At which share of Sn replaced by Sb does Ti2Sn (P6_3/mmc) attain a density of states near the Fermi level of 0.91 states/eV per atom, to within 0.01 states/eV per atom? This was determined from r2SCAN calculations performed with the unnamed code. Calculations are available only at the following settings: 0, 6.25, 12.5 and 25 %.

An initial calculation at 12.5 % yields 0.86 states/eV per atom. This lies below the target. A second run at 6.25 %, needed to determine the direction of change, yields 0.84 states/eV per atom. Drawing a straight line through the two most recent runs gives an estimate of about 28.1 %. The nearest setting available is 25 %, which yields 0.91 states/eV per atom. This agrees with the target of 0.91 states/eV per atom within the tolerance, and the search ends after three runs.